For La3Si2N3O4 (Immm), the biaxial strain in the (001) plane was sought at which the mean nearest-neighbour distance equals 2.0817 Å, within 0.0009 Å. The answer was obtained from vdW-DF-cx calculations in SIESTA 5.4.2. Only 0, +0.75, +1.5 and +2.25 % are available as settings for these runs.

A value of 2.0872 Å was obtained from the first run, at +1.5 %. Too high a value was obtained, and one run does not show which way to go. A second run at +0.75 % gave 2.0931 Å. A straight line through the last two results gives about +2.20 % for the target. The nearest available setting is +2.25 %, which gave 2.0812 Å. The target of 2.0817 Å is met within the tolerance, so no further runs were needed.